Search over 10 crystals of space group P-4m2. Target effective electron mass: 0.17 mₑ within 0.04 mₑ. Each candidate is a separate PBEsol calculation in VASP 6.6.1.

The minimum direct gap of each candidate is known from earlier calculations. The table below lists them.

| candidate | minimum direct gap (eV) |
|---|---|
| LiIn3As2Se2 | 0.300 |
| KTiCuN2 | 1.293 |
| ZrHf3O8 | 4.340 |
| Li12WMoN8 | 2.918 |
| KLiH2Se2 | 2.328 |
| TaAsO4 | 1.362 |
| MgCdTe2 | 1.423 |
| TiSi3C4 | 1.272 |
| ZrTi2SnO8 | 2.538 |
| Al4AsP3 | 1.357 |

Among crystals of space group P-4m2, a larger minimum direct gap mostly goes with a larger effective electron mass. This is known from earlier results. The search uses it to pick candidates.

Starting candidate: ZrTi2SnO8, with 1.16 mₑ.

Too high. So the next pick has a smaller minimum direct gap. TiSi3C4, with 1.272 eV, gives 0.37 mₑ.

The result is above the target. LiIn3As2Se2 has a smaller minimum direct gap (0.300 eV) and is tried next. It gives 0.04 mₑ.

Search closed with no hit. Lower bound on minimum direct gap: 0.300 eV. Upper bound: 1.272 eV. Both come from the results so far and the rule behind the search. The untried candidates all lie outside these bounds. Nearest result: LiIn3As2Se2, 0.04 mₑ.